Among 12 crystals that contain nitrogen, a crystal with a band gap of 0.55 eV ± 0.10 eV is sought. Candidates are calculated one after another using GPAW 26.7.0 at the LDA level. The crystal structures used here had previously been relaxed with PBE.

For guidance, the mean atomic mass of every candidate, known in advance, is tabulated below.

```
candidate        mean atomic mass (u)
ScGa5N6 (Cm)                    39.80
HfMoN2 (P-3m1)                  75.61
YScInN3 (I4mm)                  48.45
AlGa3In2N6 (Pm)                 45.82
HfTiN2 (P-3m1)                  63.59
AlIn3N4 (P-43m)                 53.43
TaNb3N4 (Pmm2)                  64.46
Si2GeSn3N8 (Pm)                 42.64
Al2GaN3 (Cm)                    27.62
ScInN2 (P3m1)                   46.95
Si3N4 (I-43d)                   20.04
InN (rock salt)                 64.41
```

For crystals that contain nitrogen, earlier results indicate that the band gap is mostly smaller where the mean atomic mass is higher. The candidates are chosen on this basis. Starting with HfMoN2, a value of 0.00 eV was obtained. Being below the target, the result points to a lower mean atomic mass. For TaNb3N4 (mean atomic mass 64.46 u), the calculation gave 0.37 eV. A linear estimate from the last two points places the target near a mean atomic mass of 59.04 u. The closest remaining candidate is HfTiN2, at 63.59 u, which yielded 0.00 eV. Against the expected trend, HfTiN2 moved the value further from the target. Factors other than the mean atomic mass therefore play a part, and the search goes on. To bring the value up, the next pick had a lower mean atomic mass. It was AlIn3N4, whose mean atomic mass was 53.43 u, and the result was 0.40 eV. A straight line through the last two results put the target at a mean atomic mass of about 49.62 u. Of the remaining candidates, YScInN3 came nearest (48.45 u) and gave 0.60 eV. The result lies within the tolerance, and the crystal is taken as the one that was looked for.